### Selecting from crystals that contain rubidium by band gap

The question is which of 14 crystals that contain rubidium has a band gap of 1.1 eV within 0.2 eV. To answer it, we calculate the band gap with PBEsol in CP2K, taking the candidates one by one. The starting point for these calculations was a set of structures already relaxed with r2SCAN. To steer the search we use the mean atomic mass, which is already known for every candidate, as shown in the table below.

<table>
<tr><th>candidate</th><th>structure</th><th>mean atomic mass (u)</th></tr>
<tr><td>Rb2Au2ICl5</td><td>P1</td><td>86.90</td></tr>
<tr><td>Rb2AgBiCl6</td><td>Fm-3m</td><td>70.05</td></tr>
<tr><td>RbPt2S3</td><td>R-3m</td><td>95.30</td></tr>
<tr><td>Rb2InAgCl6</td><td>Fm-3m</td><td>60.63</td></tr>
<tr><td>RbCaF3</td><td>cubic perovskite</td><td>36.51</td></tr>
<tr><td>RbK2Cl3</td><td>Immm</td><td>45.00</td></tr>
<tr><td>Rb2YAgCl6</td><td>Fm-3m</td><td>58.04</td></tr>
<tr><td>Rb2SnBr6</td><td>Fm-3m</td><td>85.45</td></tr>
<tr><td>Rb2Au2I5Cl</td><td>Cm</td><td>123.48</td></tr>
<tr><td>RbAsF6</td><td>R-3</td><td>34.30</td></tr>
<tr><td>RbCdF3</td><td>cubic perovskite</td><td>50.97</td></tr>
<tr><td>RbKNb2O6</td><td>R3m</td><td>40.64</td></tr>
<tr><td>Rb2PdF6</td><td>Fm-3m</td><td>43.48</td></tr>
<tr><td>Rb3Cr2Cl9</td><td>P6_3/mmc</td><td>48.53</td></tr>
</table>

Among crystals that contain rubidium, a higher mean atomic mass has mostly gone together with a smaller band gap in earlier results. We use this trend to decide which candidate to try next.

The search opens with RbAsF6, whose calculated band gap is 5.5 eV. This is too high, so a crystal with a higher mean atomic mass is chosen next: RbPt2S3, with a mean atomic mass of 95.30 u. It gives 1.2 eV. Since this is within the tolerance of the target, this crystal is the one we were looking for.